Among 11 crystals of two elements, one with a minimum direct gap of 0.96 eV, within 0.10 eV, is sought. The minimum direct gap is calculated for one candidate at a time at the vdW-DF-cx level with VASP. The volume per atom of each candidate, as known from earlier calculations, is listed in the following table.

| candidate | structure | volume per atom (Å³) |
|---|---|---|
| AlN | wurtzite | 10.528 |
| ThO2 | fluorite | 14.440 |
| AlP | wurtzite | 20.592 |
| SnSe2 | CdI2 type | 25.678 |
| AlAs | wurtzite | 23.098 |
| CdTe | R3m | 34.611 |
| CdS | R3m | 25.092 |
| AlSb | wurtzite | 29.536 |
| InP | zinc blende | 25.626 |
| WSe2 | P6_3/mmc | 20.198 |
| SiSn | zinc blende | 27.387 |

The choice of candidates is guided by earlier results for crystals of two elements, in which those with a larger volume per atom mostly show a smaller minimum direct gap. CdTe is calculated first and gives 0.64 eV. A smaller volume per atom is sought next because the value is too low, and AlSb, with a volume per atom of 29.536 Å³, gives 1.02 eV. This result is within the tolerance, so this crystal was identified as the one sought.